At which biaxial strain in the (0001) plane does Nb3VSe4S4 (P-3m1) attain a strain normal to the plane of -1.155 %, to within 0.100 %? This was determined from PBE+D3(BJ) calculations performed with GPAW. Calculations are available only at the following settings: -2, -1, +1 and +2 %.

The first setting, +1 %, gives a value of -0.589 %. Because a crystal that is stretched in a plane usually gets thinner across it, a value that is too high indicates on which side the target lies. The next run was therefore made at +2 % and yielded -1.160 %. This lies within the tolerance of the target value, and the search therefore stops here.